To find a crystal among 17 crystals that contain zinc whose minimum direct gap equals 2.850 eV within 0.100 eV, we calculated the minimum direct gap candidate by candidate using HSE06 in the unnamed code. Prior to these calculations, the crystal structures were relaxed with PBEsol. The table below gives the known mean atomic mass for every candidate.

```
candidate            mean atomic mass (u)
Mg5Zn3Se8 (R3m)                      59.3
MgZn4Cd3O8 (Cm)                      46.9
ZnCu2O4 (I4_1/amd)                   36.6
Zn2GeO3 (Imm2)                       41.9
Zn2As2O7 (C2/m)                      35.7
MgZn7O8 (Amm2)                       38.1
V2ZnO6 (C2)                          29.3
Zn4Hg2Te3Se3 (P3m1)                 106.9
BaSrZn2S2O2 (Amm2)                   56.5
MgZnSnO3 (P3m1)                      42.7
Zn2Hg3Pb3Se8 (Cmm2)                 124.1
MgZn3O4 (P3m1)                       35.6
ZnCdO2 (R3m)                         52.4
Zn5Cd2Te6S (R3m)                     96.4
ZnTe (R3m)                           96.5
ZnCd3HgS5 (Cm)                       76.3
Mg6ZnO7 (R-3m)                       23.1
```

Earlier results for crystals that contain zinc link a higher mean atomic mass to a smaller minimum direct gap in most cases, and this tendency served as a guide in choosing among them.

The initial calculation, for MgZn7O8, gives 2.664 eV.

This is below the target, so we turned to a crystal with a lower mean atomic mass, namely MgZn3O4 (35.6 u), which gives 2.880 eV.

This crystal is therefore the one sought, and the search ended after two runs.